At which biaxial strain in the (100) plane does Si2C (C2/m) have a density of 2.87 g/cm³, to within 0.01 g/cm³? We address this with MEAM calculations in LAMMPS. Only the settings -2.4, -1.6, -0.8 and 0 % were available for the runs.

At 0 %, the calculation yields 2.84 g/cm³. The result so far is too low. It is known that stretching a crystal usually lowers its density. The next run therefore uses -1.6 %. It gives 2.91 g/cm³. By a linear estimate, the target lies at roughly -0.69 %. The run is made at -0.8 %, the nearest available setting. It returns 2.87 g/cm³. This is close enough to the target value of 2.87 g/cm³. The search therefore ends.